### Adjusting the pressure to set the heat capacity at 300 K of BAs (zinc blende)

Let us ask at what pressure the heat capacity at 300 K of BAs (zinc blende) equals 17.2 J/(K·mol of atoms), allowing a tolerance of 0.1 J/(K·mol of atoms). The answer comes from calculations with PBE, made in VASP. Calculations are available only at the following settings: 0, 3, 6, 9 and 12 GPa.

Starting at 0 GPa, we find 17.4 J/(K·mol of atoms).

The first run used a setting at one end of the available range, and its value came out too high. Only the settings on one side of it therefore remain, and the next is 6 GPa, which gives 16.9 J/(K·mol of atoms).

By a linear estimate from the two latest runs the target lies at about 2.4 GPa, so the next run is made at 3 GPa, the nearest setting available. It gives 17.1 J/(K·mol of atoms).

The result meets the target of 17.2 J/(K·mol of atoms) within the tolerance, which ends the search after three runs.